Crystals that contain zinc screened for a given maximum zone-centre phonon frequency without LO shift

The task was to find which of 11 crystals that contain zinc had a maximum zone-centre phonon frequency without LO shift of 189.00 cm⁻¹, within 7.00 cm⁻¹. The maximum zone-centre phonon frequency without LO shift was calculated with PBEsol in the unnamed plane-wave code for one candidate at a time.

For each candidate, the volume per atom was available from previous calculations. These values are listed here.

```
candidate    structure  volume per atom (Å³)
ZnAg2SnS4       Pmn2_1                  22.2
V2Zn5Al           C222                  14.2
ZnSnTe2             Cm                  27.5
Mg3ZnO4           Cmmm                   9.4
Zn2AlAgTe4       I-42m                  28.9
Mg2Zn2CdSe5      I-4m2                  24.9
Zn4Se3S            R3m                  21.5
ZnCuS2            P3m1                  18.0
Zn5PbTe5S         P3m1                  28.6
Zn2Cd3Te5          R3m                  31.6
ZnCdHg4Te6          Cm                  33.2
```

Previous results for crystals that contain zinc pointed to a lower maximum zone-centre phonon frequency without LO shift in those with a larger volume per atom, and this served as the guide for the search. ZnAg2SnS4 was taken first, and its maximum zone-centre phonon frequency without LO shift came out at 344.02 cm⁻¹. With the result too high, we chose ZnCdHg4Te6, whose volume per atom of 33.2 Å³ was larger. Its calculation gave 167.44 cm⁻¹. A linear estimate based on the last two results gave a volume per atom of about 31.9 Å³. Zn2Cd3Te5, with 31.6 Å³, came nearest of the candidates left and gave 185.83 cm⁻¹. That result matched 189.00 cm⁻¹ within the tolerance, so the search stopped after three runs.